At which strain along a shortest lattice vector under uniaxial stress does the band gap of Pt3SnSe6S2 (single layer) come to 0.986 eV, within 0.010 eV? Calculations with RPBE, run in GPAW, are used to answer this. Prior to these calculations, all structures had been relaxed with PBE. Runs can be performed at the following settings only: -1.6, -0.8, 0, +0.8 and +1.6 %.

First, 0 % is tried, giving 1.017 eV. This lies above the target. For a second point, the run at +0.8 % gives 1.061 eV.

A linear estimate from the last two runs puts the target near -0.56 %. The closest setting available is -0.8 %, which gives 0.969 eV. -0.8 % and 0 % are neighbouring settings. The target of 0.986 eV lies between their results, but neither is within the tolerance. The closest is -0.8 %, with 0.969 eV. Linear interpolation between the two results puts the target at about -0.52 %.